Which of 10 crystals that contain arsenic has a minimum direct gap of 3.4 eV, within 0.1 eV? To find out, I calculated the minimum direct gap with LAK in VASP for one candidate after another. All structures come from an earlier relaxation with PBEsol, and I used them as they were.

Each candidate is listed below with its mean atomic mass, known in advance.

| candidate | structure | mean atomic mass (u) |
|---|---|---|
| Al3Ga2SbAs4 | R3m | 64.18 |
| Al3As2P | Imm2 | 43.63 |
| As2O3 | Pccn | 39.57 |
| SrCd2As2 | P-3m1 | 92.46 |
| Ga3As2P | P6_3mc | 65.00 |
| GaInAs2 | Pmn2_1 | 83.60 |
| Zn2SbAsO7 | C2/m | 39.95 |
| Ga3SbAs2 | P3m1 | 80.13 |
| PbAs2O6 | P-31m | 50.34 |
| GaIn4As2P3 | R3m | 77.18 |

For crystals that contain arsenic, the earlier data suggest a pattern: the mean atomic mass and the minimum direct gap mostly move in opposite directions. So when I needed a smaller minimum direct gap, I looked at candidates with a higher mean atomic mass. The first candidate was SrCd2As2. Its minimum direct gap came out as 1.2 eV. The result was below the target, so the next run was Al3Ga2SbAs4, with its lower mean atomic mass of 64.18 u. It gave 0.9 eV. Here Al3Ga2SbAs4 went the wrong way, contrary to the rule of thumb. Clearly more than the mean atomic mass matters, and I went on from there. Since the result was too low, the next candidate needed a lower mean atomic mass. I chose As2O3, with 39.57 u, and got 3.4 eV. This crystal is the one I was looking for, so the search ends here.